Looking for the right band gap among crystals that contain fluorine

The question is which of 12 crystals that contain fluorine reaches a band gap of 1.63 eV, give or take 0.20 eV. Each candidate gets its own PBE calculation in ABINIT.

From earlier calculations we already know the formation energy for every candidate. The table lists them.

```
candidate         structure  formation energy (eV/atom)
SrF2               fluorite                       -3.94
MgCuF3                 P2/m                       -2.47
Cs2ScInF6             Fm-3m                       -3.06
HgHF           half-Heusler                       -0.27
CdCuF3                 P2/m                       -1.66
Ca2PF                 P-3m1                       -1.89
LiAgF2               Pmn2_1                       -1.92
SrF2                 rutile                       -3.85
BaSrF4               P4/nmm                       -3.88
LiScF4                 R-3m                       -3.48
CaCuF3                 P2/m                       -2.68
CsPbF3     cubic perovskite                       -2.55
```

Looking at earlier results for crystals that contain fluorine, we see that a higher formation energy usually comes with a smaller band gap. That tells us where to look.

1. We begin with HgHF and get a band gap of 0.77 eV.
2. Too low. Next is CdCuF3, whose formation energy is lower at -1.66 eV/atom, and it gives 0.84 eV.
3. Since the result is below the target, we pick LiAgF2 with its lower formation energy of -1.92 eV/atom. That gives 1.24 eV.
4. This is too low. A crystal with a lower formation energy is next. This is MgCuF3, with a formation energy of -2.47 eV/atom. It gives 1.67 eV.

This crystal fits, and the search ends after four runs.